Which of 13 crystals that contain zinc has a mean nearest-neighbour distance of 2.51 Å, within 0.03 Å? We calculate the mean nearest-neighbour distance for one candidate at a time with PBEsol in Quantum ESPRESSO 7.5.

Each candidate's mean atomic mass is known in advance, as the following table shows.

```
candidate            mean atomic mass (u)
MgZn2CdSi2O8 (C2/m)                 32.26
ZnCd2Pt (P4/mmm)                   121.32
Hf3TiZnAu (Cm)                     140.95
Cu2ZnSnS4 (I-4)                     54.93
ZnSnTeC (R3m)                       80.93
ZnGa4Ni (C2/m)                      67.16
Zn3Te2Se (P-3m1)                    88.39
ZnCd2TeS2 (P3m1)                    80.32
MgZn2O3 (I4/mmm)                    33.84
V4Zn5 (I4/mmm)                      58.96
Zn2GaCuS4 (I-42m)                   49.03
Zn5Se4S (R3m)                       67.48
Zn3Cd3SeS5 (P3m1)                   64.39
```

Among crystals that contain zinc, earlier results indicate that the mean atomic mass and the mean nearest-neighbour distance tend to rise together. This is used to guide the choice.

1. Starting with Zn5Se4S, the calculation gives 2.40 Å.
2. That is too low, so we turn to a crystal with a higher mean atomic mass: ZnCd2TeS2, whose mean atomic mass is 80.32 u. It gives 2.51 Å.

It therefore matches the target of 2.51 Å, and the search is complete.